Target minimum direct gap in sheets that contain bromine

Which of 12 sheets that contain bromine has a minimum direct gap of 3.18 eV, within 0.20 eV? The minimum direct gap is calculated with PBE in GPAW, one candidate at a time. The mean nearest-neighbour distance of every candidate has been calculated before. These values appear in the table.

| candidate | mean nearest-neighbour distance (Å) |
|---|---|
| Cd2Br3Cl | 2.76 |
| S3Br | 2.08 |
| LiGaBr4 | 2.58 |
| Sn2BrN2Cl | 2.39 |
| GaAgBr4 | 2.61 |
| Mg2Br3Cl | 2.63 |
| Zn2Br3Cl | 2.58 |
| ZrHfBr2N2 | 2.40 |
| CaBr2 | 2.93 |
| CdSnBr6 | 2.68 |
| BiBr3 | 2.91 |
| Hg2Br3Cl | 2.46 |

Among sheets that contain bromine, those with a larger mean nearest-neighbour distance mostly have a larger minimum direct gap. We use this trend to choose the next candidate.

LiGaBr4 is calculated first and gives 2.15 eV. The result is below the target, so we pick a crystal with a larger mean nearest-neighbour distance. This is Cd2Br3Cl, with 2.76 Å. It yields 3.28 eV. This crystal meets the target. No further candidates are needed.